A volume per atom of 10.69 Å³, within 0.40 Å³, is sought among 10 crystals of space group Pmn2_1. Candidates are calculated one after another with r2SCAN in the unnamed plane-wave code.

The mean atomic mass of each candidate is already known. It is listed below.

```
candidate  mean atomic mass (u)
Cu2HgSnS4                    72
ZnCdTe2                     108
CaBi2O6                      62
CdCu2SiS4                    49
CaPbH4                       42
HfPtSi2                     107
VSnO4                        39
TiWO4                        49
TiVO4                        27
CoCuGe2                      67
```

Among crystals of space group Pmn2_1, a higher mean atomic mass mostly goes with a larger volume per atom, according to earlier results. The search made use of this.

The first calculation, for ZnCdTe2, gives 31.77 Å³. This exceeds the target. TiVO4 is chosen next, since its mean atomic mass of 27 u is lower. The result is 10.97 Å³. The crystal meets the condition. The search took two runs.